Using r2SCAN in the unnamed plane-wave code, we search for the biaxial strain in the (111) plane at which Ti (fcc) has a phonon-limited resistivity at 300 K of 41.5 μΩ cm, to within 0.2 μΩ cm. Calculations are available only at -0.8, 0, +0.8 and +1.6 %.

Starting at 0 %, we obtain 39.7 μΩ cm. Since the result falls short of the target and the direction of change is not yet known, a second run follows at -0.8 %, yielding 38.8 μΩ cm.

The linear estimate from the last two runs places the target near +1.60 %. We run at +1.6 %, the closest available setting, and obtain 43.8 μΩ cm. Drawing a straight line through the last two results gives about +0.50 % for the target. At +0.8 %, the nearest setting available, the result is 41.5 μΩ cm. This value falls within the tolerance, and no further runs are needed.

The following table summarizes all runs in the order in which they were carried out.

```
strain (%)  resistivity from phonons at 300 K (μΩ cm)
0                                                39.7
-0.8                                             38.8
1.6                                              43.8
0.8                                              41.5
```